Among 16 crystals that contain aluminium, one with a band gap of 4.4 eV, to within 0.2 eV, is sought. Each candidate is calculated in turn with LDA in ABINIT.

Below is the mean nearest-neighbour distance of each candidate, taken from earlier calculations.

```
candidate          mean nearest-neighbour distance (Å)
Zr2AlB6 (R-3m)                                   1.988
Al3SbAs2 (I-4m2)                                 2.483
AlInCu2Te4 (I-4)                                 2.566
ScAlN2 (R3m)                                     1.939
AlGaCdS4 (I-4)                                   2.285
Li2AlGaC2 (P-4m2)                                2.096
Al2BAsP2 (I-4m2)                                 2.211
GaAl3N4 (P3m1)                                   1.884
Al3GaO6 (R3)                                     1.851
Al2O3 (Cmc2_1)                                   1.710
AlB2AsP2 (I-4m2)                                 2.065
GaAlSb2 (P-4m2)                                  2.628
ZrAl2B6 (R-3m)                                   1.967
Sr2TaAlO6 (Fm-3m)                                2.056
GaAlN2 (R3m)                                     1.891
TiAlPd2 (Heusler)                                2.651
```

Earlier results for crystals that contain aluminium show that those with a larger mean nearest-neighbour distance mostly have a smaller band gap. This trend guided the choice of candidates.

A first calculation for AlGaCdS4 yields 2.4 eV.

With the value too low, the next candidate is ScAlN2, with a smaller mean nearest-neighbour distance (1.939 Å). It yields 2.7 eV.

The target lies above this value, so Al2O3, at a smaller mean nearest-neighbour distance of 1.710 Å, is calculated next: 4.3 eV.

This crystal satisfies the target, and no further candidates are needed.